Exercise: setting the volume per atom of Ti2NbCo8W (Pmm2) by changing the biaxial strain in the (010) plane

We want to know at which biaxial strain in the (010) plane the volume per atom of Ti2NbCo8W (Pmm2) comes to 12.175 Å³, allowing 0.020 Å³ either way. SevenNet-l3i5 calculations in SevenNet 0.13.0 will tell us. The settings you can choose from are -1, 0, +1 and +2 %, and nothing in between can be run.

At 0 %, the first calculation gives 12.304 Å³. The current value is too high. We know that stretching a crystal usually gives it more volume. That points to -1 % as the next setting, and it gives 12.179 Å³. We are within the tolerance now, so the search stops here after two runs.